# Search among crystals of space group P-4m2 for a crystal with a given degree of spin polarisation near the Fermi level

Which of 12 crystals of space group P-4m2 has a degree of spin polarisation near the Fermi level of 71.08 % within 2.00 %? The degree of spin polarisation near the Fermi level is calculated with r2SCAN in VASP 6.6.1, one candidate at a time. Structural relaxation was carried out beforehand with PBEsol.

The known mean atomic mass of the candidates is as follows:

| candidate | mean atomic mass (u) |
|---|---|
| MnCoCu3Pd3 | 78.0 |
| VAlN2 | 26.5 |
| Ca2ZrMnBi4 | 132.8 |
| Fe3Co3PtW | 90.4 |
| Fe2Ni3Pt3 | 109.1 |
| CoNi3PdPt3 | 115.8 |
| CdCoO2 | 50.8 |
| Co4Ni3Cu | 59.4 |
| Co3Pd3PtW | 109.4 |
| TiMoS4 | 45.3 |
| MnCo2Ni4Pd | 64.2 |
| CsVCuN2 | 55.1 |

The choice uses the trend found earlier for crystals of space group P-4m2: a higher mean atomic mass mostly comes with a lower degree of spin polarisation near the Fermi level. First, Ca2ZrMnBi4 is calculated, giving 57.95 %. A lower mean atomic mass should raise the result, so Co3Pd3PtW (109.4 u) is calculated next, giving 44.16 %. The result for Co3Pd3PtW runs against the rule of thumb and lies further from the target, so more than the mean atomic mass matters. We continue. Being too low, the result calls for a lower mean atomic mass. CsVCuN2, with 55.1 u, gives 78.14 %. A straight line through the last two points gives a mean atomic mass of about 66.4 u. We take MnCo2Ni4Pd, whose mean atomic mass of 64.2 u is nearest among those left, and obtain 64.96 %. Linearly, the last two results point to a mean atomic mass of about 60.0 u. Among the remaining candidates, Co4Ni3Cu (59.4 u) is closest. It gives 71.81 %. This is the crystal sought, and the search ends.